Selecting one of the films that contain calcium by band gap

Among 15 films that contain calcium, I searched for one with a band gap within 0.200 eV of 4.217 eV, calculating the candidates one at a time with PBEsol in Quantum ESPRESSO 7.5.

Values of the mean nearest-neighbour distance from earlier calculations are available for all candidates. They are listed here.

\begin{tabular}{lrrr}
\hline
candidate & crystal structure & film & mean nearest-neighbour distance (Å) \\
\hline
CaMgO4(001) & P2\_1/c & 7.8 Å & 1.7243 \\
CaSb2O6(11-20) & P-31m & 5.3 Å & 1.9628 \\
Ca4SbAsO(100) & I4mm & 6.8 Å & 2.5421 \\
CaPd2Si2(100) & I4/mmm & 4.2 Å & 2.4864 \\
CaSe(001) & rock salt & 14.7 Å & 2.9045 \\
CaCd2Sb2(0001) & – & 8 Å, Cd at the surface & 2.8444 \\
KCaCO3F(11-20) & P-6m2 & 10.2 Å & 1.7642 \\
BaCa2As2(100) & Cmc2\_1 & 9.3 Å & 2.8982 \\
K3Ca3Se2C3O7F3(11-20) & – & 8 Å, Se at the surface & 1.8184 \\
Sr9Ca2(311) & – & 8 Å, Ca at the surface & 3.8789 \\
Ca2GePbB2P2(100) & – & 8 Å, Pb at the surface & 2.2140 \\
CaCl2(001) & Pnnm & 6.2 Å & 2.6136 \\
CaSi(001) & Cmcm & 9.7 Å & 2.7248 \\
BaCa(110) & CsCl type & 13.1 Å & 3.9039 \\
Ca3Hg2(100) & P4/mbm & 12.6 Å & 3.1219 \\
\hline
\end{tabular}

For films that contain calcium, earlier results indicate that a larger mean nearest-neighbour distance mostly goes with a smaller value of band gap, and I chose the candidates with this in mind.

1. The first candidate is Ca4SbAsO(100), and its band gap comes out as 0.000 eV.
2. Since the result is too low, the next candidate has a smaller mean nearest-neighbour distance. I chose KCaCO3F(11-20) (1.7642 Å), which gives 4.117 eV.

So this is the crystal that the search was meant to find, reached after two runs.